11 crystals that contain scandium. Looking for a Debye temperature of 282.4 K (within 20.0 K). One calculation per candidate, SevenNet-0 in SevenNet 0.13.0.

Table of candidates with their known mean atomic mass:

<table>
<tr><th>candidate</th><th>structure</th><th>mean atomic mass (u)</th></tr>
<tr><td>LaSc2TiO6</td><td>P-3m1</td><td>37.27</td></tr>
<tr><td>ScAlO3</td><td>R3</td><td>23.99</td></tr>
<tr><td>LuSc2AlO6</td><td>P-6m2</td><td>38.79</td></tr>
<tr><td>La2ScAlO6</td><td>C2/m</td><td>44.58</td></tr>
<tr><td>ScPt3</td><td>Cu3Au type</td><td>157.55</td></tr>
<tr><td>YScIn</td><td>P3m1</td><td>82.89</td></tr>
<tr><td>ScGa2InS6</td><td>R3</td><td>49.16</td></tr>
<tr><td>ScZrC2</td><td>R-3m</td><td>40.05</td></tr>
<tr><td>ScInN2</td><td>P3m1</td><td>46.95</td></tr>
<tr><td>LaScO3</td><td>P2/m</td><td>46.37</td></tr>
<tr><td>Sc2Al2GaP5</td><td>Imm2</td><td>36.85</td></tr>
</table>

We pick using a trend seen before in crystals that contain scandium. Those with a higher mean atomic mass mostly have a lower Debye temperature. The trend is not assumed beyond crystals that contain scandium.

1. Started with LaSc2TiO6. Got 401.8 K.
2. The value is too high. With a higher mean atomic mass of 49.16 u, ScGa2InS6 is next and gives 281.6 K.

That matches the target of 282.4 K. This is the crystal we looked for.